Goal: among 9 crystals that contain germanium, find one with a band gap of 2.972 eV (tolerance 0.100 eV). Each candidate is calculated separately in VASP at the LAK level. Relaxation of the structures was done separately, with PBEsol, before the runs listed here. Already available for all candidates is the mean atomic mass:

| candidate | mean atomic mass (u) |
|---|---|
| HfSiGe2 (R3m) | 88.0 |
| SiGe2SnO8 (P2) | 35.0 |
| HfSiGe (F222) | 93.1 |
| GeO2 (I4_1/amd) | 34.9 |
| TiPdGe (P4/nmm) | 75.6 |
| W3Si5Ge (C2) | 85.0 |
| SiGe5N8 (I-4) | 35.9 |
| NiPd6PtSi4Ge4 (Cm) | 80.9 |
| Si5Ge3 (R3m) | 44.8 |

Guide for the choice: in earlier results for crystals that contain germanium, a higher mean atomic mass mostly comes with a smaller band gap.

Starting with HfSiGe, the band gap comes out at 0.000 eV.

The result lies below the target. The next candidate therefore has a lower mean atomic mass: Si5Ge3, at 44.8 u, which gives 1.067 eV.

To bring the value up, GeO2 is chosen (mean atomic mass 34.9 u, lower). Result: 3.345 eV.

By a straight-line estimate the target lies at a mean atomic mass of about 36.5 u. Next is SiGe5N8 (35.9 u), the closest left: 2.971 eV.

This crystal fits the target, and the search ends after four runs.